Which crystal has an elastic constant C12 of 148 GPa, within 6 GPa? There are 16 crystals that contain nickel to choose from. We calculate the elastic constant C12 for one at a time, with LDA in GPAW 26.7.0.

Start with what is known. Earlier calculations give the following formation energies for the candidates.

| candidate | structure | formation energy (eV/atom) |
|---|---|---|
| Ni2AgSn | Heusler | -0.1009 |
| HfNi2 | cubic Laves | -0.5249 |
| NiW3 | Cu3Au type | 0.1494 |
| Al2NiCu | Heusler | -0.4753 |
| NiCu2Hg | P4/mmm | 0.0610 |
| Y2Ni2SiTe | R3m | -0.8905 |
| Ni3Sn | Cu3Au type | -0.2433 |
| MgNiAs | half-Heusler | -0.4649 |
| NiSi2 | fluorite | -0.4582 |
| Ni3Ru | Cu3Au type | 0.1466 |
| MgNi2Sn | Heusler | -0.3255 |
| Al2NiCu | P4/mmm | -0.4744 |
| NiCu2Ag | P4/mmm | 0.1248 |
| MgNiP | half-Heusler | -0.5215 |
| ScNi2Sn | Heusler | -0.6366 |
| HfNiSi | half-Heusler | -0.8812 |

Earlier results for crystals that contain nickel show that those with a higher formation energy mostly have a higher elastic constant C12. We use this to choose the next candidate.

The search begins with Y2Ni2SiTe, which gives 66 GPa.

This is too low. So we pick a crystal with a higher formation energy: NiSi2, with -0.4582 eV/atom. It gives 146 GPa.

This crystal is the one we were looking for.